Searching over the strain along [100] under uniaxial stress for a wanted minimum optical phonon frequency in LaSO (Cmce)

At which strain along [100] under uniaxial stress does the minimum optical phonon frequency of LaSO (Cmce) reach 108.20 cm⁻¹, within 0.50 cm⁻¹? Calculations with r2SCAN in the unnamed plane-wave code should answer this. The available settings are -1.5, -0.75, 0, +0.75 and +1.5 %, and no others.

We start at 0 % and get 105.93 cm⁻¹. The value is below the target. To see which way the setting acts, we try +1.5 % and get 100.51 cm⁻¹. Going by a straight line through the last two results, the target should be near -0.63 %. At -0.75 %, the nearest setting, we get 108.07 cm⁻¹. That matches 108.20 cm⁻¹ within the tolerance, so no more runs are needed.